# Mean nearest-neighbour distance of Al2In2BiSbAs2 (Pmm2) versus strain along [010] under uniaxial stress: search for a target value

The aim is to find the strain along [010] under uniaxial stress at which the mean nearest-neighbour distance of Al2In2BiSbAs2 (Pmm2) reaches 2.599 Å, within 0.001 Å. Calculations with PBE+D3 in GPAW are used. The available settings are limited to -3, -2, -1 and 0 %.

The first run, at 0 %, gives 2.609 Å. As the value is too high and stretching a crystal usually moves its atoms apart, the next run uses -1 %. The result is 2.604 Å. A straight line through the last two runs reaches the target at about -2.0 %. The nearest available setting, -2 %, gives 2.600 Å. This satisfies the target within tolerance, and the search ends.